The aim is to find the biaxial strain in the (001) plane at which the volume per atom of Ca2TiSiO6 (Fm-3m) reaches 10.62 Å³, within 0.03 Å³. Calculations with r2SCAN in the unnamed code are used to answer this. Only the settings 0, +1.5, +3 and +4.5 % were available for the runs.

A first calculation at 0 % returns 10.18 Å³.
At this point the result is too low. It is known that stretching a crystal usually gives it more volume. This points the search toward +3 %, where the value is 10.60 Å³.
This is within the tolerance of the target, so the search ends here.